This section looks for a minimum direct gap of 1.56 eV, to within 0.10 eV, among 11 crystals that contain indium. The minimum direct gap of each candidate is computed separately with r2SCAN in the unnamed plane-wave code.

For all candidates, the mean atomic mass is known in advance:

| candidate | mean atomic mass (u) |
|---|---|
| La2Sc2Ga2InN7 (Imm2) | 51 |
| NbInO4 (P2/c) | 45 |
| Al2In3N5 (I-4m2) | 47 |
| AlGaInSb3 (P3m1) | 96 |
| GaIn2P3 (Imm2) | 65 |
| Ga2In3As2P3 (Imm2) | 73 |
| InCu7O4 (C2/m) | 52 |
| In5AsP3N (Imm2) | 76 |
| In2Ge2O7 (C2/m) | 44 |
| LiInSe2 (Pna2_1) | 70 |
| GaInN2 (P4/nmm) | 53 |

Among crystals that contain indium, a higher mean atomic mass has mostly gone with a smaller minimum direct gap in earlier results, and the search uses this as a guide. The first candidate is NbInO4, with a minimum direct gap of 3.88 eV. The result exceeds the target. The next candidate therefore has a higher mean atomic mass: In5AsP3N (76 u), which gives 0.20 eV. A linear estimate from the last two results places the target near a mean atomic mass of 65 u. The closest remaining candidate is GaIn2P3, at 65 u, with 1.27 eV. This is too low, so a crystal with a lower mean atomic mass is next: GaInN2, with a mean atomic mass of 53 u. It gives 1.60 eV. The crystal matches the target value 1.56 eV within the tolerance, which ends the search.